### A search over pressure for a target band gap in ZnSe (zinc blende)

We want to find the pressure at which ZnSe (zinc blende) has a band gap of 1.33 eV, to within 0.01 eV. The calculations are done with PBEsol in the unnamed plane-wave code. No settings other than 0, 0.5, 1 and 2 GPa can be used for a run.

The first run, at 0.5 GPa, gives 1.27 eV. The value is below the target. A single run does not show the direction, so we try 0 GPa next and obtain 1.24 eV. Since the result moved away from the target, we switch sides and run at 1 GPa, which yields 1.30 eV. The last step went the right way but not far enough. We go further, to 2 GPa, and obtain 1.35 eV. Between 1 GPa and 2 GPa there is no further setting to try. Their results bracket the target of 1.33 eV, but neither lies within the tolerance, so the search stops here. We report 2 GPa as the closest, with 1.35 eV, and note that a linear interpolation places the target at about 1.60 GPa.